# Determination of the thickness of a film with (001) faces that yields a prescribed mean nearest-neighbour distance in HfSi (Pnma)

For HfSi (Pnma), the thickness of a film with (001) faces giving a mean nearest-neighbour distance of 2.5365 Å within 0.0007 Å is searched for, using PET-MAD-S 1.6 as implemented in UPET. The settings considered here are restricted to 7.8, 10.4, 13 and 15.6 Å.

Starting at 15.6 Å, the calculation gives 2.5407 Å. The first calculation used the setting at one end of the range and gave a value above the target. The search was accordingly restricted to the remaining side, where 10.4 Å yielded 2.5330 Å. As 10.4 Å and 15.6 Å give values on either side of the target, the setting 13 Å between them is examined, yielding 2.5369 Å. This lies within the tolerance, and the search was concluded after three runs.

All runs described above are listed in the table below in the order in which they were performed.

| thickness (Å) | mean nearest-neighbour distance (Å) |
|---|---|
| 15.6 | 2.5407 |
| 10.4 | 2.5330 |
| 13 | 2.5369 |